Which of 10 crystals that contain silicon has a maximum zone-centre phonon frequency without LO shift of 702.54 cm⁻¹, within 20.00 cm⁻¹? I calculate the maximum zone-centre phonon frequency without LO shift with PBE in Quantum ESPRESSO 7.5, one candidate at a time.

Earlier calculations provide the mean nearest-neighbour distance for all candidates, as follows.

```json
[
  {"candidate": "SnSiO4", "structure": "Cmmm", "mean nearest-neighbour distance (Å)": 1.854},
  {"candidate": "Si3N4", "structure": "Fd-3m", "mean nearest-neighbour distance (Å)": 1.817},
  {"candidate": "SiPbC2", "structure": "P-4m2", "mean nearest-neighbour distance (Å)": 2.026},
  {"candidate": "Si3SnC4", "structure": "P3m1", "mean nearest-neighbour distance (Å)": 1.917},
  {"candidate": "K2SiF6", "structure": "Fm-3m", "mean nearest-neighbour distance (Å)": 1.990},
  {"candidate": "SiGe", "structure": "zinc blende", "mean nearest-neighbour distance (Å)": 2.424},
  {"candidate": "HfMo2Si2", "structure": "I4/mmm", "mean nearest-neighbour distance (Å)": 2.509},
  {"candidate": "NiRuSi4", "structure": "P4/mmm", "mean nearest-neighbour distance (Å)": 2.376},
  {"candidate": "FeSi", "structure": "P2_13", "mean nearest-neighbour distance (Å)": 2.272},
  {"candidate": "SiSn", "structure": "rock salt", "mean nearest-neighbour distance (Å)": 2.828}
]
```

For crystals that contain silicon, earlier results link a larger mean nearest-neighbour distance to a lower value of maximum zone-centre phonon frequency without LO shift in most cases. I pick candidates with this in mind.

My first run is for HfMo2Si2, and the result is 519.84 cm⁻¹. Too low, so I move to a smaller mean nearest-neighbour distance and pick FeSi (2.272 Å). The result is 465.46 cm⁻¹. The result for FeSi moved away from the target, against the rule of thumb, so the mean nearest-neighbour distance is not all that counts. I continue the search. Since that is too low, we pick Si3SnC4, whose mean nearest-neighbour distance is smaller at 1.917 Å. Its result is 880.18 cm⁻¹. The straight line through the last two results crosses the target at a mean nearest-neighbour distance near 2.069 Å. The nearest candidate still open is SiPbC2, with 2.026 Å, and its result is 655.18 cm⁻¹. Drawing a straight line through the last two points, I expect the target near a mean nearest-neighbour distance of 2.003 Å. I take K2SiF6, at 1.990 Å the nearest one left, and get 696.87 cm⁻¹. This is the crystal I was looking for, so the search ends here.